# Searching crystals that contain platinum for a target transverse speed of sound

SevenNet-l3i5 calculations in SevenNet, one candidate at a time, are used to find which of 11 crystals that contain platinum has a transverse speed of sound of 2.18 km/s to within 0.06 km/s. Earlier calculations give the volume per atom of each candidate:

```json
[
  {"candidate": "Ti2NiPtSi2 (Pmn2_1)", "volume per atom (Å³)": 14.2},
  {"candidate": "Pd3Pt (Cu3Au type)", "volume per atom (Å³)": 15.5},
  {"candidate": "Co2Ni5Pt (P4/mmm)", "volume per atom (Å³)": 11.5},
  {"candidate": "NiPt2Ir2 (C2/m)", "volume per atom (Å³)": 14.4},
  {"candidate": "Ti2CoCu2Pt2Ru (Pmmm)", "volume per atom (Å³)": 13.8},
  {"candidate": "CoNiPt2Ge4 (Pm)", "volume per atom (Å³)": 15.1},
  {"candidate": "TiPt3 (Cu3Au type)", "volume per atom (Å³)": 15.4},
  {"candidate": "AuPt (P4/mmm)", "volume per atom (Å³)": 16.7},
  {"candidate": "SrZnPt (Ima2)", "volume per atom (Å³)": 22.6},
  {"candidate": "Ni2PtSi4Ge (P2/m)", "volume per atom (Å³)": 14.6},
  {"candidate": "LiPtSi (half-Heusler)", "volume per atom (Å³)": 15.7}
]
```

The choice of candidates follows a trend seen earlier for crystals that contain platinum. Those with a larger volume per atom mostly have a lower transverse speed of sound.

1. LiPtSi is calculated first and gives 1.19 km/s.
2. Below target. Next is Co2Ni5Pt, with a smaller volume per atom of 11.5 Å³: 2.96 km/s.
3. Linear estimate: target near volume per atom 13.4 Å³. Ti2CoCu2Pt2Ru, at 13.8 Å³, is closest among those left and gives 2.14 km/s.

This crystal meets the target within the tolerance. The search stops here.